Among 13 films that contain chlorine, which one has an electron affinity close to 2.4 eV? We accept anything within 0.1 eV. Each run is an r2SCAN calculation in GPAW.

From earlier calculations, we already know the mean nearest-neighbour distance of each candidate. Here they are.

| candidate | crystal structure | film | mean nearest-neighbour distance (Å) |
|---|---|---|---|
| CsGeBr2Cl(010) | Cm | 16.0 Å | 2.6965 |
| BaCl2(001) | Pnma | 14.0 Å | 3.0871 |
| Rb2SnCl6(111) | Fm-3m | 5.8 Å | 2.6626 |
| CsGeCl3(11-20) | R3m | 3.9 Å | 2.5755 |
| NaCl(001) | rock salt | 11.2 Å | 2.7787 |
| InCl(100) | Cmcm | 4.3 Å | 2.8207 |
| CsCl(110) | CsCl type | 8.4 Å | 3.5561 |
| CaCl2(010) | Pnnm | 19.2 Å | 2.7180 |
| Si2Ge2Cl(0001) | – | 13 Å, H-capped, Cl at the surface | 2.2909 |
| LiCl(110) | rock salt | 7.2 Å | 2.3918 |
| SrCaPCl(110) | P4/mmm | 9.1 Å | 2.8788 |
| AgCl(001) | rock salt | 8.2 Å | 2.7500 |
| Cd2PCl(11-20) | P3m1 | 4.3 Å | 2.4642 |

Among films that contain chlorine, earlier results link the two properties. A larger mean nearest-neighbour distance mostly comes with a smaller electron affinity. That guides the next choice.

1. We start with CsGeBr2Cl(010). The result is 3.2 eV.
2. That is too high. So we want a crystal whose mean nearest-neighbour distance is larger. We take SrCaPCl(110), with a mean nearest-neighbour distance of 2.8788 Å. It gives 2.3 eV.

That result falls inside the tolerance. The search ends here with this crystal, after two runs.